Among 10 crystals that contain indium, one was sought with a Young's modulus of 258.51 GPa, within 8.00 GPa. The PET-OMAD-S+D3(BJ) calculations, run in UPET 0.3.1, took one candidate at a time.

Previous calculations supplied the starting point, namely the formation energy of each candidate, listed here.

```
candidate          formation energy (eV/atom)
Ga2In3As5 (Imm2)                       -0.172
In5SbP4 (R3m)                          -0.090
ZnIn2Se4 (Aem2)                        -0.503
AlGaIn4As6 (P3m1)                      -0.163
In2SbAs (P-4m2)                        -0.041
AlIn4Sb3P2 (R3m)                       -0.011
GaIn2AsN2 (Imm2)                       -0.123
Sc2GaIn2N5 (R3m)                       -0.890
InSb3S6 (R3m)                          -0.456
YSc2InN4 (Cmmm)                        -1.543
```

The choice of candidates drew on a pattern seen earlier in crystals that contain indium: where the formation energy was higher, the Young's modulus was mostly lower.

InSb3S6 was calculated first. Its Young's modulus came to 59.59 GPa. With the result too low, the next pick was YSc2InN4, whose formation energy was lower at -1.543 eV/atom. It gave 305.00 GPa. That was too high, so the next candidate had a higher formation energy: Sc2GaIn2N5, with -0.890 eV/atom. It gave 262.16 GPa. This was the crystal in question, since its value lay within the tolerance of the target.